A screen of crystals of space group Cc for a chosen band gap

Here the aim was a band gap of 3.30 eV, within 0.08 eV, among 9 crystals of space group Cc. Each candidate was calculated in turn at the PBE level in GPAW. Earlier calculations provide the mean nearest-neighbour distance for every candidate, as given below.

```
candidate  mean nearest-neighbour distance (Å)
GaAgSeS                                 2.4196
Li2GeS3                                 2.2849
ZnPdIr2B2                               2.1860
AlAgTeSe                                2.5538
ZrSiN2O                                 1.7435
Hf2SiN4                                 1.8898
AlGa2Sb3                                2.6880
Al3AsP2                                 2.4007
GaCuSeS                                 2.3520
```

In earlier results for crystals of space group Cc, those with a larger mean nearest-neighbour distance were mostly found to have a smaller band gap, and the candidates were selected accordingly. For GaAgSeS, the first candidate, the calculated band gap is 0.51 eV. The result falls short of the target. Moving to a smaller mean nearest-neighbour distance, we calculated ZrSiN2O (1.7435 Å) and obtained 3.34 eV. This crystal is therefore the one sought, and the search ended after two runs.